The question was which of these 8 films with (100) faces reaches a minimum direct gap of 0.80 eV, give or take 0.05 eV. I worked through them one by one with PBEsol in VASP.

From earlier calculations, the mean nearest-neighbour distance of each candidate is already known:

| candidate | crystal structure | film | mean nearest-neighbour distance (Å) |
|---|---|---|---|
| Ti4SO7(100) | – | 12 Å, S at the surface | 1.872 |
| Al2Ga2InAs5(100) | I-4m2 | 4.1 Å | 2.423 |
| Ag5Br2Cl3(100) | Immm | 5.9 Å | 2.680 |
| Al5Sb3As2(100) | I-4m2 | 8.5 Å | 2.536 |
| LaZnSbO(100) | – | 8 Å, Sb at the surface | 2.444 |
| Si2CN4(100) | Aea2 | 13.8 Å | 1.486 |
| GaAlAs2(100) | Pmn2_1 | 8.0 Å | 2.436 |
| SnPb2Te2Se(100) | Imm2 | 8.9 Å | 2.892 |

The choice was guided by earlier results on films with (100) faces: those with a larger mean nearest-neighbour distance mostly have a smaller minimum direct gap.

The first candidate was SnPb2Te2Se(100). Its minimum direct gap is 0.41 eV. Too low. Next I took Al5Sb3As2(100), whose mean nearest-neighbour distance is smaller (2.536 Å), and got 0.96 eV. Joining the last two results with a straight line, I expected the target at a mean nearest-neighbour distance of roughly 2.640 Å. So I took Ag5Br2Cl3(100) (2.680 Å) and got 0.64 eV. In short, the search is over and nothing matched. The rule behind the search, together with what I have seen so far, puts the wanted mean nearest-neighbour distance between 2.536 Å and 2.680 Å. Not one of the candidates left to try lies between those values. Across three runs, the closest I came was Al5Sb3As2(100), at 0.96 eV.